## Adjusting pressure to reach a specified density in Si4Ge4PbC (R3m)

The aim is to find the pressure at which Si4Ge4PbC (R3m) has a density of 5.0 g/cm³, within 0.1 g/cm³. Each run is a GFN1-xTB calculation in tblite. Runs are possible at 0, 2, 4 and 6 GPa only.

Starting at 6 GPa gives 5.3 g/cm³. Pressure raises the density. With the value too high, 2 GPa is the next setting, and it yields 5.0 g/cm³. This is within the tolerance, and the search ends after two runs.